The target is a density of 4.525 g/cm³ (within 0.006 g/cm³) for ScN (rock salt). Calculations with LDA in VASP 6.6.1 locate the required pressure. Within this study, simulations are restricted to 0, 2, 4 and 6 GPa.

At 0 GPa, the initial calculation yields 4.490 g/cm³.

At this stage the result is too low. It is known that pressure raises the density. The search therefore moves to 4 GPa, which yields 4.566 g/cm³.

Linear estimation from the last two points suggests about 1.8 GPa, so 2 GPa is run next, yielding 4.529 g/cm³.

With 4.529 g/cm³ at 2 GPa, the target of 4.525 g/cm³ is reached in three runs.